Which of 12 crystals of space group R3m has a minimum direct gap of 2.51 eV, within 0.08 eV? This is answered by calculating the minimum direct gap of one candidate at a time, with LDA (VWN) in FLEUR. The geometries were not relaxed with the method used for the values here, but with PBEsol.

For every candidate, the mean atomic mass is already known. It is given in the following table.

\begin{tabular}{lr}
\hline
candidate & mean atomic mass (u) \\
\hline
HfSiC2 & 57.6 \\
ScAl2InN4 & 33.7 \\
TiSiC2 & 25.0 \\
ZrSiC2 & 35.8 \\
YZnGaO4 & 41.1 \\
BaSrTi2O6 & 41.7 \\
Ge2TeSe & 88.0 \\
ScInN2 & 46.9 \\
Zn2TeSe & 84.3 \\
Y2ScInN4 & 49.2 \\
SiC & 20.0 \\
Si2GeN4 & 26.4 \\
\hline
\end{tabular}

Within crystals of space group R3m, previous results show an opposite trend between the two properties: as the mean atomic mass increases, the minimum direct gap mostly decreases. The next candidate is chosen with this in mind. BaSrTi2O6 is calculated first, with a result of 2.08 eV. Too low, so the next choice is ScAl2InN4, whose mean atomic mass is lower (33.7 u). The result is 2.33 eV. A linear estimate from the last two results places the target near a mean atomic mass of 27.9 u. The closest remaining candidate is Si2GeN4, at 26.4 u. It gives 2.50 eV. It matches the target of 2.51 eV, so the search ends here.